## Finding a crystal with a chosen volume per atom among crystals of space group F-43m

Among 9 crystals of space group F-43m, we search for one with a volume per atom of 31.99 Å³ within 0.70 Å³, calculating each candidate separately with PBE in VASP 6.6.1.

The mean atomic mass is already known for each candidate and is listed in the table below.

```
candidate,mean atomic mass (u)
CaZnBr4,71
HfS4,61
In4PtSe,122
Cd3Cl2,82
SrAl5,37
GaCo4,61
MnSi4C,30
KNbAl4,40
DyGaH4,39
```

Earlier results for crystals of space group F-43m show that those with a higher mean atomic mass mostly have a larger volume per atom. This was used to guide the choice of the next candidate.

1. We start with MnSi4C, which gives a volume per atom of 13.66 Å³.
2. This is too low, so a crystal with a higher mean atomic mass is next: Cd3Cl2, whose mean atomic mass is 82 u. It gives 32.34 Å³.

This is within the tolerance, and the search ended after two runs with this crystal.